A transverse speed of sound of 1.882 km/s, within 0.080 km/s, is sought among 14 crystals of three elements. Candidates are calculated one after another with PET-OMat-S in UPET 0.3.1. The following table shows the volume per atom for each candidate, taken from earlier calculations.

<table>
<tr><th>candidate</th><th>volume per atom (Å³)</th></tr>
<tr><td>CaLiGa (P-6m2)</td><td>23.5</td></tr>
<tr><td>YAuSe2 (P3m1)</td><td>28.0</td></tr>
<tr><td>Ni2BC (Amm2)</td><td>8.1</td></tr>
<tr><td>Al5Sb3As2 (I-4m2)</td><td>27.4</td></tr>
<tr><td>Pb6SeS5 (P-3m1)</td><td>27.5</td></tr>
<tr><td>Zr5HfN6 (C2/m)</td><td>12.1</td></tr>
<tr><td>PbTiO3 (cubic perovskite)</td><td>12.5</td></tr>
<tr><td>CrCd2O4 (I4/mmm)</td><td>12.1</td></tr>
<tr><td>V2Zn5Pt (C222)</td><td>14.5</td></tr>
<tr><td>CrMoSb4 (P2)</td><td>23.4</td></tr>
<tr><td>Ta2Nb3P5 (P-6m2)</td><td>16.1</td></tr>
<tr><td>NiCu2Ag (Pmm2)</td><td>13.1</td></tr>
<tr><td>Cd3SeS2 (I-4m2)</td><td>27.4</td></tr>
<tr><td>Zr3TaSi8 (C222)</td><td>16.1</td></tr>
</table>

Earlier results for crystals of three elements show that those with a larger volume per atom mostly have a lower transverse speed of sound. This trend guided the choice of candidates. Al5Sb3As2 is calculated first. Its transverse speed of sound comes out as 2.838 km/s. The result is too high. The next crystal, YAuSe2, has a larger volume per atom of 28.0 Å³. It yields 1.235 km/s. The result is below the target. So the next candidate has a smaller volume per atom: Pb6SeS5, at 27.5 Å³. It gives 1.859 km/s. This crystal is therefore the one sought.